### Which of the crystals of space group Cm has the wanted band gap

The question is which of 11 crystals of space group Cm has a band gap of 0.43 eV, within 0.05 eV. We calculate the band gap one candidate at a time, with PBE in the unnamed plane-wave code. The mean atomic mass is already known for each candidate, as listed below.

| candidate | mean atomic mass (u) |
|---|---|
| In8TeSeS6 | 82.3 |
| ZrHf6TiN8 | 82.6 |
| ZrWSb2O2 | 91.8 |
| Cd6Te3Se2S | 103.9 |
| AlGa2InSb3As | 90.2 |
| Nb3Co3Ni5 | 68.1 |
| Li4Nb3Mn3Te2O16 | 35.1 |
| Sc2AlGa3N6 | 34.2 |
| In4SbAs2P | 95.2 |
| Na4GeCS6 | 30.7 |
| SiGe2Sn3N8 | 45.8 |

For crystals of space group Cm, earlier results suggest that where the mean atomic mass is higher, the band gap is mostly smaller. That points us toward the next candidate.

First we calculate ZrWSb2O2 and obtain 0.00 eV. We are below the target, so we move to a lower mean atomic mass and take Nb3Co3Ni5 (68.1 u). The result is 0.00 eV. The value falls short, so we go to SiGe2Sn3N8, whose mean atomic mass of 45.8 u is lower. We obtain 0.44 eV. The search is complete after three runs, since this crystal meets the requirement.